There are 10 crystals of space group C2/c to choose from. We want one with a band gap of 3.81 eV, give or take 0.10 eV. Each candidate is calculated in turn with PBEsol in VASP. The atom positions and cell shapes come from an earlier relaxation with PBE.

We already know the mean atomic mass of all candidates. Here it is.

<table>
<tr><th>candidate</th><th>mean atomic mass (u)</th></tr>
<tr><td>NaLiC2</td><td>13.49</td></tr>
<tr><td>AuSbS3</td><td>82.98</td></tr>
<tr><td>V2O5</td><td>25.98</td></tr>
<tr><td>Al2SiO5</td><td>20.26</td></tr>
<tr><td>Li2ZrO3</td><td>25.52</td></tr>
<tr><td>Nb2O5</td><td>37.97</td></tr>
<tr><td>ScTaO4</td><td>48.32</td></tr>
<tr><td>NaBiO2</td><td>65.99</td></tr>
<tr><td>Ta2O5</td><td>63.13</td></tr>
<tr><td>Zr2PtSnS8</td><td>62.73</td></tr>
</table>

A rule of thumb guides the next pick. In earlier results for crystals of space group C2/c, those with a higher mean atomic mass mostly have a smaller band gap.

First up is Nb2O5, with a band gap of 2.58 eV.

To bring the value up, we need a lower mean atomic mass. Al2SiO5 has 20.26 u and gives 5.34 eV.

A linear estimate puts the ideal mean atomic mass at about 30.08 u. Among those left, V2O5 is nearest with 25.98 u. It gives 1.30 eV.

Draw a straight line through the last two points. It reaches the target at a mean atomic mass of roughly 22.43 u. Li2ZrO3, at 25.52 u, is the closest match left. It gives 3.85 eV.

The result is within the tolerance of the target value. This crystal is the answer.